The question here is which of 11 crystals that contain zirconium has a minimum direct gap of 0.52 eV, within 0.10 eV. We calculate the minimum direct gap one candidate at a time with LDA in Quantum ESPRESSO. Before any of this, the structures had already been relaxed with r2SCAN+D3(BJ).

To guide the choice we have the mean atomic mass for all candidates, as listed here.

```
candidate  structure  mean atomic mass (u)
ZrSnS4         P-3m1                 56.36
ZrSe3         P2_1/m                 82.03
ZrHfSnS6        P3m1                 64.53
ZrCl4           P2/c                 46.60
ZrS3          P2_1/m                 46.85
ZrS2       CdI2 type                 51.78
ZrF4            Ccce                 33.44
ZrMo2O8        P-3m1                 37.37
ZrGeTe4       Cmc2_1                112.38
ZrHfS4          C2/m                 66.33
ZrNCl           R-3m                 46.89
```

Earlier results for crystals that contain zirconium show that those with a higher mean atomic mass mostly have a smaller minimum direct gap, and we use this to guide the choice.

1. Our first choice is ZrCl4, and we get 3.47 eV.
2. Too high. ZrSe3, whose mean atomic mass is 82.03 u, is higher in mean atomic mass and gives 0.56 eV.

This result is close enough to 0.52 eV, which makes it the crystal we were after.